The question is which of 14 films that contain aluminium has an electron affinity of 3.017 eV, within 0.100 eV. The electron affinity is calculated with RPBE in SIESTA, one candidate at a time. All structures used here had previously been relaxed with PBE.

The table below lists the band gap of every candidate, taken from earlier calculations.

| candidate | crystal structure | film | band gap (eV) |
|---|---|---|---|
| AlGaS3(100) | C2/m | 15.1 Å | 1.65 |
| AlB2P3(11-20) | P3m1 | 8.5 Å | 0.51 |
| AlAs(11-20) | wurtzite | 8.1 Å | 1.82 |
| YAlO3(11-20) | R-3c | 10.6 Å | 4.09 |
| ScAl3Ga2N6(010) | C2/m | 13.4 Å | 0.50 |
| Sc2AlN3(001) | I4/mmm | 6.5 Å | 0.80 |
| AlGaPN(11-20) | P3m1 | 8.9 Å | 0.70 |
| AlCuSe2(110) | I-42d | 4.0 Å | 2.63 |
| AlGa4P5(100) | I-4m2 | 5.8 Å | 0.55 |
| AlIn4As5(11-20) | R3m | 8.6 Å | 1.15 |
| ScAlO3(001) | C2/m | 19.2 Å | 3.84 |
| Al5As4P(100) | Imm2 | 8.0 Å | 1.30 |
| GaAlP2(11-20) | R3m | 5.8 Å | 0.55 |
| Al4GaAs5(100) | Imm2 | 4.1 Å | 2.02 |

The choice is guided by earlier results for films that contain aluminium, in which the electron affinity is mostly smaller where the band gap is larger.

For YAlO3(11-20), the first candidate, the electron affinity comes out as 2.129 eV.

The result is too low, which points to a smaller band gap. The next candidate is therefore AlCuSe2(110), with a band gap of 2.63 eV, and it gives 3.012 eV.

The crystal sought is thus found, its value meeting the target of 3.017 eV within the tolerance.